**Searching among crystals that contain bromine for a set value of formation energy**

This search covers 10 crystals that contain bromine. The target is a formation energy of -1.40 eV/atom, within 0.07 eV/atom. PBEsol calculations in VASP are run for one candidate at a time.

Earlier calculations give the volume per atom for every candidate. The following table lists them.

```
candidate,structure,volume per atom (Å³)
Cs2Pb2Br5Cl,I4/mmm,39.6
KYBr2Cl2,R3m,29.7
Cs2GeSnBr6,P4/mmm,35.6
CsBaBr3,Pnma,39.9
Cs2AgAuBr2Cl4,Fmmm,30.0
CsCdBr3,cubic perovskite,33.1
MnAgBr2,R3m,24.4
K4H3Br,Pm-3m,27.8
Cu2AgBr3,Cmcm,24.9
K2TeBr3Cl3,R3m,31.2
```

The choice of candidates follows a trend seen in earlier results for crystals that contain bromine. In these, a larger volume per atom usually comes with a lower formation energy.

The search begins with Cs2GeSnBr6, which gives a formation energy of -1.30 eV/atom. The target is lower than this result. A candidate with a larger volume per atom is therefore chosen. Cs2Pb2Br5Cl, at 39.6 Å³, gives -1.43 eV/atom. The tolerance is met by this crystal. The search took two runs in total.